Matching of a target density within a set of crystals of space group R-3c that contain fluorine

Among 11 crystals of space group R-3c that contain fluorine, the one with a density of 4.173 g/cm³, within 0.060 g/cm³, is sought. The density is calculated for one candidate at a time with PBE in VASP. The mean atomic mass of each candidate is already known and is listed in the following table.

| candidate | mean atomic mass (u) |
|---|---|
| LiMnF3 | 24 |
| FeF3 | 28 |
| RhF3 | 40 |
| ScF3 | 25 |
| GaF3 | 32 |
| NiF3 | 29 |
| CrF3 | 27 |
| AlF3 | 21 |
| CoF3 | 29 |
| VF3 | 27 |
| InF3 | 43 |

Earlier results for crystals of space group R-3c that contain fluorine show that those with a higher mean atomic mass mostly have a higher density. This was used to guide the choice of candidates. The search is started with FeF3, which gives 3.457 g/cm³. As the value falls short of the target, a candidate with a higher mean atomic mass is chosen, namely GaF3 (32 u), which yields 4.214 g/cm³. As this value lies within the tolerance of the target, the search among the crystals was concluded with this candidate.